For AlBN2 (Cm), we look for the biaxial strain in the (100) plane giving a strain normal to the plane of 0.522 %, accepting results within 0.100 %. The calculations use PET-MAD-S 1.6 in UPET. The permitted settings are fixed at -1.6, -0.8, +0.8 and +1.6 %, and no other values can be requested.

We start at -1.6 %, which gives 1.125 %.

Because a crystal that is stretched in a plane usually gets thinner across it and the current value is too high, the workflow selects -0.8 % as the next setting. It returns 0.554 %. The result is close enough to 0.522 %, and the search stops here after two runs.